We searched for the biaxial strain in the (100) plane that brings the density of W3Mo2N5 (Amm2) to 13.44 g/cm³ within 0.03 g/cm³, using PBEsol in Quantum ESPRESSO. The calculations are limited to -0.8, 0, +0.8 and +1.6 %.

First result: 13.36 g/cm³, at +0.8 %. 0 % is run next, because the value is too low and stretching a crystal usually lowers its density. It gives 13.50 g/cm³. Between the neighbouring settings 0 % and +0.8 % the result passes 13.44 g/cm³, but neither lies within tolerance. The best available is 0 %, giving 13.50 g/cm³. A linear estimate places the target at about +0.34 %.